The aim of this search is to find the pressure at which the minimum direct gap of LiMgAs (half-Heusler) reaches 2.547 eV, within 0.080 eV. Each run is an LDA calculation in PySCF 2.15.1. Before these calculations, the structures had been relaxed with a different method, PBEsol. No run can be made at settings other than 0, 5, 10 and 20 GPa.

Starting at 0 GPa, the calculation returns 1.635 eV. The first run used the setting at one end of the available range, and its result was too low. Only settings on one side of it remain, so the next run uses 5 GPa, which gives 2.132 eV.

A straight line through the last two runs reaches the target at about 9.2 GPa. The nearest available setting is 10 GPa, which gives 2.538 eV. With 2.538 eV at 10 GPa, the target is met, and the search ends after three runs.